# Which of the crystals that contain zirconium has the wanted Young's modulus

Our search covers 11 crystals that contain zirconium. The target is a Young's modulus of 366.24 GPa with a tolerance of 10.00 GPa. Each step is one calculation with PET-OMat-S in UPET 0.3.1.

The formation energy of each candidate has been calculated before. These results are collected below.

| candidate | formation energy (eV/atom) |
|---|---|
| Zr3Ti3SiGe2 (P-62m) | −0.7727 |
| Zr2VW3Si3 (Amm2) | −0.4283 |
| ZrHf2C2N (P3m1) | −1.3156 |
| ZrHf2TiC2N2 (P3m1) | −1.2187 |
| Zr2InNiAu (Cmmm) | −0.5375 |
| SrZrBi2 (R-3m) | −0.5388 |
| ZrHfW2Si4 (Pm) | −0.3915 |
| ZrMoP2 (Imm2) | −0.9186 |
| Ba2Mg3Zr2Co2 (P2/m) | 0.1050 |
| Zr2Hf2Nb2C3N3 (Pm) | −1.2679 |
| Zr2Ti2CN3 (R3m) | −1.5460 |

A trend from earlier results guides the choice. Among crystals that contain zirconium, those whose formation energy is higher mostly have a Young's modulus that is lower.

First in line is Zr2InNiAu. The calculated Young's modulus is 132.74 GPa. The value is below the target. We therefore choose Zr2Ti2CN3, which has a lower formation energy of −1.5460 eV/atom, and obtain 365.09 GPa. That value is near enough to the target, and we stop here with this crystal.